The pressure at which In (I4/mmm) attains a specified density

The density of In (I4/mmm) is to be brought to 8.076 g/cm³, within 0.030 g/cm³, by adjusting the pressure. All runs use LDA in Quantum ESPRESSO 7.5. Results can be obtained at 0, 1, 2 and 4 GPa. Intermediate or additional settings are not available.

The first run, at 0 GPa, gives 7.780 g/cm³. At this stage the result is too low. It is known that pressure raises the density. The search therefore moves to 1 GPa, where the value is 7.918 g/cm³. The straight line through the previous two results meets the target at about 2.1 GPa. Taking the nearest available setting, 2 GPa, the value obtained is 8.061 g/cm³. The value is sufficiently close to the target of 8.076 g/cm³, and the search is complete after three runs.

All runs are summarised in the following table in chronological order.

| pressure (GPa) | density (g/cm³) |
|---|---|
| 0 | 7.780 |
| 1 | 7.918 |
| 2 | 8.061 |